This section identifies which of 13 crystals of three elements has a volume per atom of 12.14 Å³, within 0.70 Å³. The volume per atom is calculated for one candidate at a time with PBE+SOC in VASP 6.6.1. The table below lists the candidates together with their known mean atomic mass.

| candidate | mean atomic mass (u) |
|---|---|
| B2AsN (P-4m2) | 27.64 |
| TaCuW2 (F-43m) | 153.04 |
| TaReW2 (F-43m) | 183.71 |
| Pb2SeS (P4/mmm) | 131.36 |
| BaTiO3 (cubic perovskite) | 46.64 |
| SiGe4Sn3 (P3m1) | 84.34 |
| Ga2InN3 (P3m1) | 49.38 |
| CaTiO3 (cubic perovskite) | 27.19 |
| SrTiO3 (cubic perovskite) | 36.70 |
| Na2CdGe (F-43m) | 57.75 |
| AlGa2N3 (P3m1) | 34.74 |
| B2SbAs (P-4m2) | 54.58 |
| BaSnO3 (cubic perovskite) | 60.81 |

Earlier calculations on crystals of three elements indicate that mean atomic mass and volume per atom mostly rise together: a higher mean atomic mass usually accompanies a larger volume per atom. The candidates are chosen accordingly. The initial calculation, for SiGe4Sn3, yields 28.01 Å³. This is too high, so a crystal with a lower mean atomic mass is taken next: CaTiO3, whose mean atomic mass is 27.19 u. It gives 11.74 Å³. The result matches the target of 12.14 Å³ within the tolerance, so this is the crystal that was looked for.